For GaN (wurtzite), the share of Ga replaced by Al is adjusted until the lattice parameter a comes to 3.144 Å, within 0.005 Å. The lattice parameter a is calculated with PBE in Quantum ESPRESSO. Runs are available only at 0, 16.7, 50, 83.3 and 100 %.

At 0 %, the first run gives 3.221 Å. The starting setting was the most extreme one available. Its value exceeded the target. Settings on the far side do not exist, so the search moved the other way. With 50 %, the value is 3.172 Å.

A straight line through the last two runs reaches the target at about 79 %. The nearest available setting is 83.3 %. It gives 3.143 Å. The search finished after three runs. The last result is within the tolerance.